We determine the biaxial strain in the (100) plane for which the maximum zone-centre phonon frequency without LO shift of Hf2SiSnO8 (I-4m2) comes to 890.7 cm⁻¹, within 5.0 cm⁻¹, by a sequence of calculations with r2SCAN in the unnamed plane-wave code. At settings other than 0, +1.5, +3 and +4.5 %, no runs could be done.

A first run is made at 0 %. It gives 953.0 cm⁻¹. The value from the first run is too high, and that run used the extreme setting. Accordingly, the search continues on the one remaining side with +1.5 %, which gives 929.3 cm⁻¹. A linear estimate from the last two results places the target near +3.9 %. The run is made at +4.5 %, the closest available setting, and yields 877.5 cm⁻¹. Between +1.5 % and +4.5 % the result passes the target. A run at the intermediate setting +3 % gives 903.1 cm⁻¹. The target of 890.7 cm⁻¹ falls between the results for +3 % and +4.5 %, two adjacent settings, and outside the tolerance of both. The result for +3 %, 903.1 cm⁻¹, is the closer. Connecting the two results by a straight line gives about +3.7 % as the point where the target is reached.

All runs of this section are collected in the following table in chronological order.

| strain (%) | max. phonon at Γ, no LO shift (cm⁻¹) |
|---|---|
| 0 | 953.0 |
| 1.5 | 929.3 |
| 4.5 | 877.5 |
| 3 | 903.1 |